Runs with PBEsol in GPAW are used to find the pressure at which MnTl4SnF12 (R-3m) has a mean nearest-neighbour distance of 2.122 Å, to within 0.003 Å. Calculations are available only at the following settings: 0, 2, 4, 6 and 8 GPa.

The first setting tried is 0 GPa, and the value there is 2.141 Å. As the result to date is too high, and because pressure usually brings the atoms closer together, the search moves to 2 GPa. This gives 2.122 Å. That is close enough to 2.122 Å, and no further runs are made. In total two runs were needed.